A search over crystals that contain zinc for a chosen maximum zone-centre phonon frequency without LO shift

We search 12 crystals that contain zinc for a maximum zone-centre phonon frequency without LO shift of 214 cm⁻¹, allowing a deviation of 20 cm⁻¹. The calculations, one candidate at a time, use SevenNet-0 in SevenNet.

To guide the choice, the table below lists the mean atomic mass of each candidate, which is already known.

| candidate | structure | mean atomic mass (u) |
|---|---|---|
| Zn3AlGaO6 | R3m | 35.35 |
| LaYZnO4 | I4mm | 51.03 |
| ZnCdSn2O4 | P4/mmm | 59.90 |
| MgZn3Se4 | P3m1 | 67.04 |
| Mg2Zn3Cd3O8 | P3m1 | 44.37 |
| K2ZrZnSe4 | F-43m | 68.84 |
| ZnAlPb | P4mm | 99.85 |
| ZnAlInO4 | R3m | 38.74 |
| BaZnNF | P4/nmm | 58.93 |
| MgZn5Te6 | R3 | 93.07 |
| NbVZn6 | P4/mmm | 67.02 |
| Li2ZnGe | Cmcm | 37.97 |

For crystals that contain zinc, earlier results suggest that a higher mean atomic mass mostly goes with a lower maximum zone-centre phonon frequency without LO shift. This trend helps us decide which candidate to try next.

1. The first candidate is MgZn5Te6, and the calculation gives 246 cm⁻¹.
2. Too high. A crystal with a higher mean atomic mass should bring us closer, so we try ZnAlPb with 99.85 u, which gives 204 cm⁻¹.

With this result the search is over, because this crystal is the one being sought.